This search aimed to find, among 12 films with (10-10) faces, one whose surface energy came within 0.1 J/m² of 0.7 J/m². Each candidate was calculated in turn with PBE using GPAW.

Before the search, the mean nearest-neighbour distance of every candidate was available from earlier work, and these values were tabulated as follows.

```
candidate	crystal structure	film	mean nearest-neighbour distance (Å)
MnBi(10-10)	NiAs type	14.9 Å	2.82
Li5Bi(10-10)	R32	4.5 Å	2.78
GaAg2(10-10)	P-62m	13.6 Å	2.74
Zn2SeS(10-10)	P6_3mc	3.4 Å	2.29
HfTa2C3(10-10)	P-3m1	5.5 Å	2.05
Ta2VC3(10-10)	P-3m1	8.1 Å	2.04
Zn3Se2S(10-10)	P6_3mc	10.3 Å	2.38
GaSn(10-10)	NiAs type	15.3 Å	2.82
CuPt(10-10)	R-3m	3.9 Å	2.57
NbVC2(10-10)	R-3m	3.6 Å	2.04
ZrN(10-10)	NiAs type	8.3 Å	2.25
GaSe(10-10)	NiAs type	13.0 Å	2.72
```

For films with (10-10) faces, a larger mean nearest-neighbour distance had mostly coincided with a lower surface energy in earlier results, so candidates were selected with this in mind.

The first candidate was GaSn(10-10), whose surface energy came out as 0.4 J/m². Since the result was too low, the next candidate was chosen with a smaller mean nearest-neighbour distance. This was GaAg2(10-10) (2.74 Å), which gave 0.7 J/m². With this result the crystal being looked for had been found, after two runs.